Which of 13 crystals of space group Pm-3n has a density of 2.88 g/cm³, within 0.20 g/cm³? We calculate the density with r2SCAN in VASP, one candidate at a time. Each candidate is listed with its mean atomic mass, which is known beforehand.

\begin{tabular}{lr}
\hline
candidate & mean atomic mass (u) \\
\hline
C & 12.01 \\
Cr & 52.00 \\
As & 74.92 \\
Na & 22.99 \\
Ga & 69.72 \\
VGe3 & 67.21 \\
Zr & 91.22 \\
Sr & 87.62 \\
Os & 190.23 \\
B & 10.81 \\
Si & 28.09 \\
ZrB3 & 30.91 \\
Ba & 137.33 \\
\hline
\end{tabular}

For crystals of space group Pm-3n, earlier results suggest that the density is mostly higher where the mean atomic mass is higher. We use this as a guide. We start with Cr, which gives 7.51 g/cm³. Because the last result is too high, the next choice is B, a crystal with a lower mean atomic mass (10.81 u). It gives 2.96 g/cm³. With this result inside the tolerance, the search stops here, after two runs.